Finding a crystal with a target density among crystals that contain tungsten

This search goes through 10 crystals that contain tungsten to find one whose density is 6.923 g/cm³, within 0.400 g/cm³. Candidates are run one at a time with rev-vdW-DF2 in VASP 6.6.1. The table below lists the mean atomic mass of each candidate, which is already known.

| candidate | mean atomic mass (u) |
|---|---|
| WSnS4 (P3m1) | 72 |
| W3MoSeS7 (Pm) | 79 |
| WSn3Se5S3 (P3m1) | 86 |
| VWP2I2 (P-6m2) | 92 |
| W2TeSe3 (P3m1) | 122 |
| TaW (CsCl type) | 182 |
| W2TeSe2S (Pm) | 114 |
| WB (I4_1/amd) | 97 |
| W2TeS3 (P3m1) | 99 |
| WMoTe3Se (P2_1/m) | 124 |

Among crystals that contain tungsten, a higher mean atomic mass has mostly gone with a higher density in earlier results, and the search uses this to choose the next candidate.

1. For the first candidate, WSn3Se5S3, the calculation gives 6.034 g/cm³.
2. Since the value is too low, we pick VWP2I2, whose mean atomic mass is higher at 92 u. The calculation gives 6.962 g/cm³.

This crystal therefore meets the target of 6.923 g/cm³, and the search is complete after two runs.